Aim: among 14 films with (111) faces, find one with a work function of 4.344 eV, within 0.100 eV. Candidates are calculated one by one with PBE in VASP.

Earlier calculations already provide the mean nearest-neighbour distances of the candidates, shown here:

| candidate | crystal structure | film | mean nearest-neighbour distance (Å) |
|---|---|---|---|
| PtRh(111) | – | 9 Å, Pt at the surface | 2.6730 |
| MgCd3(111) | Cu3Au type | 5.1 Å | 3.1412 |
| In2Cd3Ag3(111) | – | 10 Å, Cd at the surface | 2.9861 |
| YB6(111) | Pm-3m | 11.8 Å | 1.8054 |
| Ti2Ni(111) | – | 10 Å, Ti at the surface | 2.5104 |
| Fe3Ni(111) | Cu3Au type | 8.3 Å | 2.5181 |
| TaAg3(111) | Cu3Au type | 4.8 Å | 2.7094 |
| Cu2Au3(111) | – | 12 Å, Cu at the surface | 2.7078 |
| NiSi2(111) | fluorite | 9.4 Å | 2.3298 |
| In2Au7(111) | – | 9 Å, In at the surface | 2.8241 |
| K3In(111) | – | 12 Å, In at the surface | 3.9168 |
| Cu3Ir2(111) | – | 10 Å, Ir at the surface | 2.5587 |
| Al3Ag(111) | Cu3Au type | 9.4 Å | 2.8570 |
| Sr6CaY(111) | – | 14 Å, Y at the surface | 3.9610 |

For films with (111) faces, earlier results suggest that the work function is mostly smaller where the mean nearest-neighbour distance is larger, so the choice follows the mean nearest-neighbour distance. The search starts with K3In(111), which gives 2.294 eV. The result is too low. Next comes TaAg3(111), whose mean nearest-neighbour distance is smaller (2.7094 Å). It gives 4.175 eV. From the last two results, a straight line points to a mean nearest-neighbour distance near 2.6009 Å. Cu3Ir2(111) is nearest among those left, with 2.5587 Å, and gives 5.777 eV. Linear estimate: a mean nearest-neighbour distance of about 2.6935 Å. Nearest remaining candidate Cu2Au3(111) (2.7078 Å), result 4.391 eV. This crystal is the one the search was looking for.